The task is to locate the pressure for which the lattice parameter c of Al4GaAsP4 (R3m) equals 47.12 Å, with a tolerance of 0.07 Å. All runs use LDA in CP2K 2026.2. Because the runs were restricted to 0, 2, 4, 6 and 8 GPa, intermediate settings are not considered here.

Starting at 0 GPa, the calculation returns 47.32 Å. It is known that pressure usually shortens the lattice parameters. With the current value too high, the search therefore continues at 4 GPa, where the result is 46.66 Å.

A straight line through the last two runs reaches the target at about 1.2 GPa. The nearest available setting is 2 GPa, which gives 46.97 Å. The target 47.12 Å falls between the results for 0 GPa and 2 GPa, which are adjacent settings. Both miss the tolerance. Closest: 2 GPa, at 46.97 Å. A straight line between the two results crosses the target near 1.1 GPa.